We searched 13 crystals of space group P2/m for one with a formation energy of -0.60 eV/atom, within 0.07 eV/atom, computing the formation energy of each candidate in turn with PBEsol in Quantum ESPRESSO.

From earlier calculations, the candidates have the following values of mean nearest-neighbour distance.

| candidate | mean nearest-neighbour distance (Å) |
|---|---|
| CaSc2Te2Se2 | 2.75 |
| Mn3NiF8 | 2.05 |
| Al2CuAu | 2.61 |
| PtSnS4 | 2.41 |
| Au3Pd2Si3Sb2 | 2.59 |
| Nb2S5 | 2.37 |
| ZrHfRu2N4 | 2.17 |
| AlSbP2I2 | 2.59 |
| AgAuRh2 | 2.76 |
| Ti6CN5 | 2.10 |
| HfTiN2 | 2.15 |
| PtSnSe4 | 2.56 |
| PtSnO4 | 2.01 |

In earlier results for crystals of space group P2/m, the formation energy was mostly higher where the mean nearest-neighbour distance was larger. The search uses this as a guide. The search began with ZrHfRu2N4, with a result of -0.91 eV/atom. This is too low, so we turned to a crystal with a larger mean nearest-neighbour distance: Nb2S5, whose mean nearest-neighbour distance is 2.37 Å, gives -0.64 eV/atom. The target, -0.60 eV/atom, is thus matched within the tolerance, and the search ends with this crystal after two runs.